# Which strain along [001] under uniaxial stress gives the wanted uniaxial stress for SiBr4 (P2_1/c)

This search looks for the strain along [001] under uniaxial stress that gives SiBr4 (P2_1/c) a uniaxial stress of 0.13 GPa. The tolerance is 0.02 GPa. Each run uses PET-MAD-S 1.6+D3(BJ) in UPET. Only -1.5, -0.75, +0.75 and +1.5 % can be used. Other settings are not available for runs.

The search starts at -1.5 %. The result is -0.17 GPa.

The value so far is too low. It is known that more stretching needs more tensile stress. The next setting is therefore -0.75 %. It gives -0.08 GPa.

A straight line through the last two runs reaches the target at about +1.00 %. The nearest available setting is +0.75 %. It gives 0.08 GPa.

The last two runs suggest, on a straight line, a setting of about +1.22 %. The nearest available one is +1.5 %. At +1.5 %, the value is 0.13 GPa.

The result meets the target of 0.13 GPa within the tolerance. The search stops after four runs.